Which of 10 crystals of two elements has a maximum zone-centre phonon frequency without LO shift of 644.41 cm⁻¹, within 30.00 cm⁻¹? The maximum zone-centre phonon frequency without LO shift is calculated with r2SCAN+D4 in the unnamed code, one candidate at a time. The mean atomic mass, already known, is listed for each candidate:

```
candidate  structure  mean atomic mass (u)
CaF2        fluorite                    26
Si3N4          Fd-3m                    20
ZnS           P6_3mc                    49
La2O3          P-3m1                    65
GaN         wurtzite                    42
Sb2Te3          R-3m                   125
AlSe            Pnnm                    53
AuBr        P4_2/ncm                   138
ZnO2            Pa-3                    32
CaCl2           Pnnm                    37
```

Guide: for crystals of two elements, earlier results show a lower maximum zone-centre phonon frequency without LO shift mostly where the mean atomic mass is higher.

For CaCl2, tried first, the maximum zone-centre phonon frequency without LO shift comes out at 253.57 cm⁻¹. Too low. Next is Si3N4, whose mean atomic mass is lower (20 u). Result: 990.24 cm⁻¹. A straight line through the last two results puts the target at a mean atomic mass of about 28 u. Nearest among those left is CaF2 (26 u), which gives 331.08 cm⁻¹. The search closes without a find. Between 20 u and 26 u, where the results and the guiding rule put the mean atomic mass of the wanted crystal, there is no untried candidate. Of all results, the one for CaF2 came closest, at 331.08 cm⁻¹.